This entry seeks the share of Gd replaced by Y at which GdScO3 (Pnma) has a Debye temperature of 507.6 K. A deviation of 4.0 K is accepted. The runs use SevenNet-l3i5+D3(BJ) in SevenNet 0.13.0. Runs are available only at the following settings: 0, 25, 50, 75 and 100 %.

The first run, at 75 %, gives 542.4 K.

The target is lower. With one run only, the way to go is unclear. The next run is at 25 %. It gives 500.2 K.

Between 25 % and 75 % the value passes the target. The setting 50 % is tried next. It yields 520.2 K.

No available setting meets the target of 507.6 K. The two neighbouring settings 25 % and 50 % bracket it. Both results fall outside the tolerance. The nearest is 25 %, which gives 500.2 K. Linear interpolation puts the target near 34 %.